**Share of In replaced by Ga as a control on the formation energy of In2AsN (Pmn2_1)**

This search looks for the share of In replaced by Ga that brings the formation energy of In2AsN (Pmn2_1) to -0.1150 eV/atom within 0.0090 eV/atom. All runs use PBE in VASP. Runs are possible at 0, 25, 50, 75 and 100 % only, so the answer has to be one of these settings.

The search begins at 25 %, with a result of 0.0900 eV/atom. This is too high, and one run does not show which way to go, so a second run is made at 50 %. It gives -0.0041 eV/atom. According to a straight line through the two latest runs, the target should be met near 79 %. The nearest setting, 75 %, gives -0.0957 eV/atom. That step was in the right direction yet too small. Going further, to 100 %, gives -0.1189 eV/atom. Here the target of -0.1150 eV/atom is met within the tolerance, after four runs in total. For exactly -0.1150 eV/atom, interpolation between the runs gives about 95.8 %.